Locating a required surface energy among films that contain bismuth

This experiment searches 11 films that contain bismuth for a surface energy of 0.306 J/m², with a tolerance of 0.020 J/m². The surface energy of each candidate is obtained separately with LDA in GPAW 26.7.0.

The table below lists the mean nearest-neighbour distance of each candidate, taken from earlier calculations.

| candidate | crystal structure | film | mean nearest-neighbour distance (Å) |
|---|---|---|---|
| Li2Bi2Se3S(100) | Imm2 | 11.2 Å | 2.6302 |
| Na3Bi(0001) | P6_3/mmc | 9.6 Å | 3.0734 |
| ZnGaNiBi(11-20) | P3m1 | 6.1 Å | 2.4184 |
| Bi2Se3(100) | Pnma | 11.6 Å | 2.7535 |
| NaBiF4(11-20) | R-3m | 6.0 Å | 2.2220 |
| Bi3SbTe4S2(010) | Cm | 8.5 Å | 2.7071 |
| TlBiTeSe(11-20) | R3m | 4.3 Å | 2.7899 |
| LuPtBi(110) | half-Heusler | 4.6 Å | 2.6634 |
| BiSeI(010) | Pnma | 8.4 Å | 2.7658 |
| Bi3SbTe5Se(010) | Cm | 4.3 Å | 2.7556 |
| CuBiSeO(100) | P4/nmm | 7.7 Å | 2.2479 |

For films that contain bismuth, previous results show that the surface energy is mostly lower where the mean nearest-neighbour distance is larger. The next candidate is chosen with this in mind.

1. The search starts with CuBiSeO(100), which gives 0.628 J/m².
2. Too high. Moving to a larger mean nearest-neighbour distance, the search takes ZnGaNiBi(11-20), whose mean nearest-neighbour distance is 2.4184 Å, and obtains 0.902 J/m².
3. The result for ZnGaNiBi(11-20) moved away from the target, contrary to the working rule, so the mean nearest-neighbour distance is not all that counts. The search continues. Since the value lies above the target, TlBiTeSe(11-20) is chosen for its larger mean nearest-neighbour distance of 2.7899 Å. Its result is 0.360 J/m².
4. Since the value lies above the target, Na3Bi(0001) is chosen for its larger mean nearest-neighbour distance of 3.0734 Å. Its result is 0.298 J/m².

That identifies the crystal in question, and the search stops here.